Which biaxial strain in the (001) plane gives V2CoNiSi2 (P-4m2) a density of 5.534 g/cm³, within 0.005 g/cm³? Runs with MACE-MPA-0 in MACE settle this. Restrict the search to -1, -0.5, 0, +0.5 and +1 %, since these are the only settings at which runs can be carried out.

Run 1 at 0 %: 5.584 g/cm³.

So far the result is too high, and stretching a crystal usually lowers its density. This points to +0.5 %, where we obtain 5.559 g/cm³.

A straight line through the last two runs reaches the target at about +1.00 %. The nearest available setting is +1 %, which gives 5.532 g/cm³.

This falls within the tolerance, which ends the search.